## Screening crystals that contain tin for a desired band gap

The aim is to identify which of 11 crystals that contain tin has a band gap of 0.47 eV, to within 0.08 eV. The band gap is calculated with r2SCAN+rVV10 in the unnamed plane-wave code, one candidate at a time.

The following table lists the known mean atomic mass of each candidate.

```
candidate         structure  mean atomic mass (u)
SnO                    Cmce                 67.35
CsSnBr3               Pm-3m                 98.27
CsSnI3               P4/mbm                126.46
SnO                  Pmn2_1                 67.35
ZnSnP2                I-42d                 61.51
SnO                litharge                 67.35
SnClF                  Pnma                 57.72
SnS2              CdI2 type                 60.94
SnO2                 P6_3mc                 50.24
SnSe               GeS type                 98.84
CsSnI3     cubic perovskite                126.46
```

In selecting candidates, use is made of the observation, based on earlier results for crystals that contain tin, that a higher mean atomic mass is mostly associated with a smaller band gap.

Starting with ZnSnP2, the calculated band gap is 1.28 eV. The result is above the target, which points to a crystal with a higher mean atomic mass. For SnO (Cmce), with a mean atomic mass of 67.35 u, the value obtained is 1.64 eV. This departs from the rule of thumb: the result for SnO (Cmce) lies further from the target, so factors other than the mean atomic mass must also play a part. To lower the result, a candidate with a higher mean atomic mass is selected, namely CsSnBr3 (98.27 u). It yields 0.46 eV. The result matches the target of 0.47 eV within the tolerance, so this crystal is identified as the one sought.